Calculations with PBE+D3(BJ)+SOC in GPAW 26.7.0 determine the shear strain between [11-20] and [1-100] at which the minimum direct gap of InP (wurtzite) comes to 0.431 eV, within 0.009 eV. All calculations use crystal structures relaxed previously with PBE. Runs are available only at 0, +2.25, +4.5 and +6.75 %.

At +6.75 %, the first result is 0.292 eV. With the extreme setting, the first result was too low. The search therefore continued on the one remaining side with +2.25 %, which gave 0.431 eV. The target of 0.431 eV is met within the tolerance, and the search is complete.